For Ti2GeC (P6_3/mmc), we look for the biaxial strain in the (10-10) plane at which the phonon-limited resistivity at 300 K comes to 16.4 μΩ cm, allowing a deviation of 0.1 μΩ cm. Each run uses PBEsol in the unnamed plane-wave code. Calculations are available only at the following settings: 0, +0.5, +1 and +1.5 %.

To start, we try 0 %, which gives 16.0 μΩ cm.

Since the opening run sat at an end of the available settings and fell short of the target, the search can move in one direction only. The next candidate is +0.5 %, which yields 16.4 μΩ cm. Here the result meets the target within the tolerance, and the search is complete after two runs.